The aim was to find which of 11 films that contain platinum had a surface energy of 1.33 J/m², within 0.03 J/m². The surface energy was calculated for one candidate at a time with PET-OMAD-S in UPET. The mean nearest-neighbour distance of each candidate was known from earlier calculations and is listed below.

```
candidate        crystal structure    film  mean nearest-neighbour distance (Å)
PtPb4(001)                    Ccce   6.7 Å                                 2.71
Cu2Pt(001)                  P2_1/m  12.8 Å                                 2.55
BaPtSi3(100)                  I4mm   8.8 Å                                 2.59
PtP2(001)                     Pa-3   8.5 Å                                 2.24
Mg2Pt(101)                  I4/mcm   6.3 Å                                 2.62
PdPtSnSb(11-20)               P3m1   4.1 Å                                 2.62
HfPtSi2(100)                Pmn2_1   4.1 Å                                 2.49
In2Pt(110)            antifluorite  11.3 Å                                 2.73
Pt2Sn3(0001)              P6_3/mmc  19.5 Å                                 2.71
HfPtGe2(100)                Pmn2_1   3.9 Å                                 2.51
Al2NiPt(100)                Pmn2_1   8.2 Å                                 2.46
```

Earlier results for films that contain platinum showed that those with a larger mean nearest-neighbour distance mostly had a lower surface energy. This guided the choice of candidates.

First, BaPtSi3(100) was calculated, giving 0.89 J/m².

This was too low, so a crystal with a smaller mean nearest-neighbour distance came next: Al2NiPt(100), with a mean nearest-neighbour distance of 2.46 Å. It gave 1.77 J/m².

From the last two results, a straight line pointed to a mean nearest-neighbour distance of about 2.52 Å. The remaining crystal closest to this was HfPtGe2(100), with 2.51 Å. Its result was 1.31 J/m².

The search ended here, since this crystal was the one being looked for.